The question was which of these 12 crystals that contain molybdenum has a minimum direct gap of 1.29 eV, give or take 0.03 eV. I ran the candidates one by one with PBEsol in Elk. All crystal structures come from an earlier relaxation with PBE+D3(BJ). For guidance I used the mean atomic mass, which is known for all of them:

| candidate | structure | mean atomic mass (u) |
|---|---|---|
| MoS2 | P6_3/mmc | 53.4 |
| MoSeS | P6_3mc | 69.0 |
| Mo2TeSe2S | P3m1 | 84.9 |
| MoSeS | P-3m1 | 69.0 |
| W3MoS8 | P-6m2 | 75.3 |
| WMoSe2S2 | P3m1 | 83.6 |
| MoTeS | P6_3mc | 85.2 |
| Mo2Te3Se | P3m1 | 108.9 |
| Mo2TeSeS2 | P3m1 | 77.1 |
| MoSe2 | P6_3/mmc | 84.6 |
| MoSeS | R3m | 69.0 |
| WMoSeS3 | P3m1 | 75.8 |

I chose by mean atomic mass. In earlier results for crystals that contain molybdenum, crystals with a higher mean atomic mass mostly have a smaller minimum direct gap.

I started with MoSeS (R3m), which gave 1.67 eV.

The result was above the target. So I went to a higher mean atomic mass and chose WMoSe2S2 (83.6 u). That gave 1.46 eV.

That is too high, so I picked a crystal with a higher mean atomic mass: MoTeS, at 85.2 u. It gave 1.27 eV.

That matches 1.29 eV within the tolerance. This is the one. It took three runs.